This entry records a search among 13 crystals of three elements for one with a minimum direct gap of 0.853 eV, within 0.200 eV. Candidates are calculated one after another with WC, using Elk. Structural relaxation was carried out separately, with PBEsol, before these values were calculated. The table below gives the known mean atomic mass of every candidate.

\begin{tabular}{lrr}
\hline
candidate & structure & mean atomic mass (u) \\
\hline
BaLiF3 & cubic perovskite & 40.3 \\
Al2InSb3 & P3m1 & 89.0 \\
BaNaF3 & cubic perovskite & 43.5 \\
ZnCdTe2 & R3m & 108.2 \\
TiPdSi & half-Heusler & 60.8 \\
TiNiSn & half-Heusler & 75.1 \\
ZrCoSb & half-Heusler & 90.6 \\
GaAlN2 & R-3m & 31.2 \\
Al2AsP & P3m1 & 40.0 \\
TiSi2C3 & P3m1 & 23.3 \\
InAlN2 & R3m & 42.5 \\
BaLiSb & P-6m2 & 88.7 \\
CaMg2As2 & P-3m1 & 47.7 \\
\hline
\end{tabular}

Earlier results for crystals of three elements show that those with a higher mean atomic mass mostly have a smaller minimum direct gap, which guides the choice of candidate. The first calculation, for BaNaF3, gives a minimum direct gap of 6.125 eV. The value is above the target. The next candidate has a higher mean atomic mass: ZrCoSb, at 90.6 u, which gives 1.771 eV. A linear estimate from the last two results points to a mean atomic mass of roughly 100.5 u. The closest remaining candidate is ZnCdTe2, at 108.2 u, which gives 0.671 eV. That matches the target of 0.853 eV, and the search stops after three runs.